### Finding the strain along [001] under uniaxial stress that gives BaTiO3 (P4mm) the wanted mean nearest-neighbour distance

Question: at which strain along [001] under uniaxial stress does BaTiO3 (P4mm) reach a mean nearest-neighbour distance of 2.0854 Å, to within 0.0005 Å? The answer comes from PBEsol calculations run in VASP. The available runs cover -1, -0.5, 0, +0.5 and +1 %, and nothing in between or beyond.

The search begins at 0 %, with a result of 2.0892 Å.

That is too high, and one run doesn't show which way to go, so a second run follows at +0.5 %. It gives 2.0871 Å.

Going by a straight line through the last two runs, the target should be at about +0.90 %. Running at the nearest setting, +1 %, gives 2.0852 Å.

That counts as a match for the target, and the search ends here after three runs.